# Strain along [010] under uniaxial stress required for a given mean nearest-neighbour distance in WMoO4 (Cmmm)

Calculations (PBE, VASP) are used to find at which strain along [010] under uniaxial stress the mean nearest-neighbour distance of WMoO4 (Cmmm) equals 1.997 Å, to within 0.001 Å. No settings other than -1.5, -0.75, 0, +0.75 and +1.5 % can be run.

Run 1, at 0 %: 1.982 Å. Result so far: too low. It is known that stretching a crystal usually moves its atoms apart. Accordingly, +1.5 % was run next and gave 1.997 Å. The result lies within the tolerance of the target, so the search was ended after two runs.